To find, among 9 crystals of space group Pm, the one with a minimum direct gap of 1.55 eV, within 0.10 eV, I calculated the candidates one by one using PBEsol in SIESTA 5.4.2.

Below is a table of the candidates with their mean atomic mass, known in advance.

| candidate | mean atomic mass (u) |
|---|---|
| GaAl3N4 | 25.84 |
| La2LuAlO6 | 57.58 |
| V3In3N8 | 43.52 |
| Y3GaN4 | 49.06 |
| NaLaZn2Cd2P4 | 64.14 |
| Al3InN4 | 31.47 |
| Li4Hg2SiGeO8 | 41.10 |
| Al2Ga2Sb3As | 79.20 |
| YAl3N4 | 28.23 |

In earlier results for crystals of space group Pm, the ones with a higher mean atomic mass mostly have a smaller minimum direct gap, so I picked candidates with that in mind. To begin with I took GaAl3N4, which gave 3.63 eV. That is too high, so next I took a crystal with a higher mean atomic mass: La2LuAlO6, whose mean atomic mass is 57.58 u. It gave 3.57 eV. This was too high, which called for a higher mean atomic mass. I chose Al2Ga2Sb3As at 79.20 u, and the result was 0.20 eV. The last two results, joined by a straight line, point to a mean atomic mass of about 70.54 u. Among the remaining crystals NaLaZn2Cd2P4 is closest, with 64.14 u, and it gave 0.71 eV. The short answer is that we did not find it. Everything we have computed points to a mean atomic mass between 57.58 u and 64.14 u, and the rule guiding the search says the same, yet no remaining candidate sits in that interval. Across all four runs, the result that came closest was that of NaLaZn2Cd2P4, with 0.71 eV.